**Ta5NbRu6 (C2/m): finding the pressure that gives the wanted lattice parameter a**

I want to know at which pressure the lattice parameter a of Ta5NbRu6 (C2/m) reaches 12.82 Å, within 0.01 Å. I answer this with PBEsol calculations in CP2K. The available runs cover 0, 2, 4 and 6 GPa and nothing in between.

At 0 GPa the result is 12.85 Å.

With the value too high, I used what is known from physics: pressure usually shortens the lattice parameters. That pointed me to 2 GPa, and the run gave 12.82 Å. This result meets the target within the tolerance, and two runs were enough.